Screening crystals of four elements for a target minimum direct gap

Among 10 crystals of four elements, one with a minimum direct gap of 2.14 eV, within 0.20 eV, is sought. Calculations use HSEsol in VASP 6.6.1, one candidate per run. Before the calculations, each structure was relaxed with PBEsol. Candidates and their mean atomic mass, known beforehand:

```
candidate,structure,mean atomic mass (u)
ZrTiSn2O6,P4/mmm,47
ScCuW2O8,P2,50
AlGaB2N4,P3m1,22
CaCdAsCl,P-6m2,66
K2BiSbF12,Cmmm,40
ZrHf2TiO8,I-42m,52
AlInSbAs,Pmm2,85
CsNaPb2Br6,P4/mmm,105
Al2GaInO6,R3,33
BaSrZr2O6,P4/mmm,50
```

Earlier results for crystals of four elements mostly pair a higher mean atomic mass with a smaller minimum direct gap. The next candidate is chosen on that basis.

Candidate one, K2BiSbF12, yields 5.22 eV.

To bring the value down, AlInSbAs (mean atomic mass 85 u, so higher) is tried: 0.80 eV.

Linear estimate: mean atomic mass near 71 u. The nearest remaining candidate, CaCdAsCl at 66 u, gives 0.70 eV.

For CaCdAsCl, the result departs from the target despite its mean atomic mass. The search goes on. To raise the value, ZrTiSn2O6 (mean atomic mass 47 u, so lower) is tried: 2.15 eV.

This is close enough to 2.14 eV. The crystal sought has been found after four runs.